Which of 8 sheets that contain silicon has an electron affinity of 3.913 eV, within 0.090 eV? The electron affinity is calculated for one candidate at a time, with rev-vdW-DF2 in VASP. The band gap of every candidate is known from earlier calculations. We list them below.

| candidate | form | band gap (eV) |
|---|---|---|
| SiC | single layer | 2.5 |
| GeSiO3 | 2 layers | 3.2 |
| CrSiTe3 | 2 layers | 0.5 |
| SiH | single layer | 2.2 |
| MoSiH4N2 | 2 layers | 1.7 |
| InSiTe3 | 3 layers | 0.4 |
| SiP | single layer | 1.9 |
| ScSiTe3 | 2 layers | 0.5 |

Earlier results for sheets that contain silicon show a trend. Those with a larger band gap mostly have a smaller electron affinity. We use this to guide the choice.

First, SiH is calculated. The result is 3.088 eV.

This is under the target. Next is MoSiH4N2, with a smaller band gap of 1.7 eV. The result is 4.746 eV.

A straight line through the last two points suggests a band gap of about 2.0 eV. The candidate left that comes nearest is SiP, with 1.9 eV. It gives 4.090 eV.

The screening stops here with no hit. By the guiding rule and the data so far, the band gap of the wanted crystal should lie between 1.9 eV and 2.2 eV. Among the untried candidates, none has a band gap in this window. The closest value came from SiP: 4.090 eV.